**Which biaxial strain in the (001) plane gives the wanted volume per atom for Sc7InN8 (P2/m)**

I want the biaxial strain in the (001) plane at which the volume per atom of Sc7InN8 (P2/m) reaches 11.684 Å³, within 0.050 Å³. I calculate it with PET-OMat-S+D3(BJ) in UPET. I have no settings other than -3, -1.5, 0, +1.5 and +3 % to work with.

First run, at 0 %: 11.406 Å³.

Current result: too low. Because stretching a crystal usually gives it more volume, the next setting is +1.5 %. It gives 11.666 Å³.

That is within the tolerance, so I stop here.